### A crystal with a set volume per atom, chosen from crystals that contain titanium

One candidate at a time, PET-OMat-S calculations in UPET give the volume per atom of 12 crystals that contain titanium, with the aim of reaching 10.0 Å³ within 0.4 Å³.

The mean atomic mass of each candidate is already known and is listed below.

| candidate | structure | mean atomic mass (u) |
|---|---|---|
| TiAlCoRh | P4mm | 59.17 |
| TiNbMo2 | Cmmm | 83.17 |
| TiPtSi2 | Pmc2_1 | 74.78 |
| HfTiTe2 | P-62m | 120.39 |
| TiNbCoRu | P4mm | 75.19 |
| ZrTiS4 | P4/nbm | 44.56 |
| ZrTi4N5 | I4/mmm | 35.27 |
| TiTaPb2O6 | P4/mmm | 73.92 |
| ZrTi2NbN4 | P4/mmm | 41.99 |
| TiTaAlRu | Pmmm | 89.22 |
| Ti2MnCo | P4/mmm | 52.40 |
| Ti2SiGe | Pmc2_1 | 49.11 |

For crystals that contain titanium, earlier results indicate that the mean atomic mass and the volume per atom tend to rise together: a higher mean atomic mass mostly means a larger volume per atom. The choice of candidates follows this.

For the first candidate, TiTaPb2O6, the calculated volume per atom is 13.2 Å³. The result lies above the target. The next candidate therefore has a lower mean atomic mass: Ti2MnCo, at 52.40 u, which gives 13.1 Å³. This is above the target, and ZrTi4N5 is chosen next for its lower mean atomic mass of 35.27 u. It yields 10.2 Å³. This crystal is the one that was looked for, and the search ends after three runs.